## Searching crystals of space group R3 for a wanted band gap

The question is which of 11 crystals of space group R3 reaches a band gap of 4.7 eV within 0.2 eV. Each candidate gets its own PBE calculation in CP2K 2026.2. From earlier calculations I already have the volume per atom for every candidate, listed below.

| candidate | volume per atom (Å³) |
|---|---|
| MgHf2CdO6 | 12.50 |
| MgGeSn2O6 | 12.89 |
| ScInO3 | 13.40 |
| YScAlBiO6 | 12.82 |
| AlGa7As6P2 | 21.37 |
| Mg2HfTiO6 | 11.23 |
| MgCdGe2O6 | 11.15 |
| Ti3V3GaGe | 14.95 |
| GaInO3 | 12.52 |
| Mg2HfSiO6 | 10.32 |
| K6TaNbSe8 | 34.01 |

Among crystals of space group R3, a larger volume per atom has mostly gone with a smaller band gap in earlier results, so I let that guide which candidate to try.

I start with K6TaNbSe8, which gives 1.8 eV. Too low, so I move to a smaller volume per atom and pick AlGa7As6P2 (21.37 Å³). The result is 0.0 eV. Against the rule of thumb, AlGa7As6P2 takes the value further from the target. So the volume per atom is not the only factor, and the search continues. To bring the value up I go to a smaller volume per atom: Mg2HfSiO6 at 10.32 Å³ gives 4.8 eV. That matches the target of 4.7 eV, so the search ends here after three runs.